We screen 12 crystals that contain gallium for a band gap of 2.862 eV, within 0.100 eV, calculating one candidate after another with PBEsol in SIESTA 5.4.2. Each candidate's mean atomic mass is already available, as listed below.

<table>
<tr><th>candidate</th><th>mean atomic mass (u)</th></tr>
<tr><td>Ga3InSb4 (Pmm2)</td><td>101.4</td></tr>
<tr><td>TiGa3 (I4/mmm)</td><td>64.3</td></tr>
<tr><td>GaFe2P (P2_1)</td><td>53.1</td></tr>
<tr><td>GaAlN2 (Ima2)</td><td>31.2</td></tr>
<tr><td>HfGaNi (P-62m)</td><td>102.3</td></tr>
<tr><td>GaAsO4 (P3_121)</td><td>34.8</td></tr>
<tr><td>Al3Ga4InP8 (Pm)</td><td>45.2</td></tr>
<tr><td>YScGaN3 (P3m1)</td><td>40.9</td></tr>
<tr><td>Sc2GaIn2N5 (R3m)</td><td>45.9</td></tr>
<tr><td>LaYGa2O6 (P4/mmm)</td><td>46.3</td></tr>
<tr><td>Ga2InP3 (C222_1)</td><td>57.9</td></tr>
<tr><td>MnGa4FeO8 (F-43m)</td><td>37.0</td></tr>
</table>

In crystals that contain gallium, earlier results link a higher mean atomic mass mostly to a smaller band gap. This trend guides which candidate comes next.

1. The search begins with GaFe2P, at 0.000 eV.
2. To raise the result, GaAlN2 is chosen for its lower mean atomic mass of 31.2 u. It gives 2.871 eV.

GaAlN2 meets the target with 2.871 eV, after two runs.